The task: find, among 14 crystals of space group P-6m2 that contain sulfur, a crystal whose formation energy is −1.09 eV/atom, within 0.03 eV/atom. Each candidate gets its own r2SCAN+D3(BJ) calculation in VASP. From earlier calculations, each candidate has the following volume per atom:

| candidate | volume per atom (Å³) |
|---|---|
| NbPtSe2S2 | 20.00 |
| ReWTe2S2 | 21.61 |
| MoSn3S8 | 21.32 |
| HfWS4 | 19.81 |
| TaSnS4 | 20.95 |
| ZrMo3S8 | 18.88 |
| In4Se3S | 28.85 |
| GaInS2 | 23.92 |
| TiSnS4 | 20.97 |
| HfMo3S8 | 18.80 |
| NbMo3S8 | 18.20 |
| NbReTe2S2 | 22.15 |
| NbTeS | 22.74 |
| TiMo3S8 | 18.12 |

The choice follows a trend seen in earlier results for crystals of space group P-6m2 that contain sulfur. Those with a larger volume per atom mostly have a higher formation energy.

Our first choice, ReWTe2S2, yields −0.20 eV/atom. That is too high, so we turn to a crystal with a smaller volume per atom: NbMo3S8, with 18.20 Å³. It gives −1.09 eV/atom. So this is the crystal we want. The search takes two runs in total.